To find the pressure that gives Nb (bcc) an elastic constant C11 of 222.82 GPa (within 1.00 GPa), I ran a series of PET-OMAD-S calculations in UPET 0.3.1. Of all the settings one might want, only 0, 1.5, 3 and 6 GPa can actually be computed.

A first run at 1.5 GPa comes out at 202.49 GPa. That is too low, and from one run alone it is not clear which way to go, so a second run is made at 3 GPa. It gives 208.95 GPa. Drawing a straight line through the last two points puts the target near 6.2 GPa. I used 6 GPa, the closest available setting, and got 222.87 GPa. That counts as a match for the target, and the search is finished after three runs.